The task was to find the thickness of a film with (11-20) faces at which the electron affinity of NaLiCl2 (R-3m) reached 1.699 eV, within 0.003 eV. This was determined with PBEsol calculations in the unnamed plane-wave code. Runs were restricted to 5.6, 7.5, 9.4 and 11.3 Å.

A first calculation at 7.5 Å returned 1.755 eV.

This was too high. With only one run, the direction was not yet known, so a second run was made at 9.4 Å. It gave 1.697 eV. That value lay within the tolerance, and the search was closed.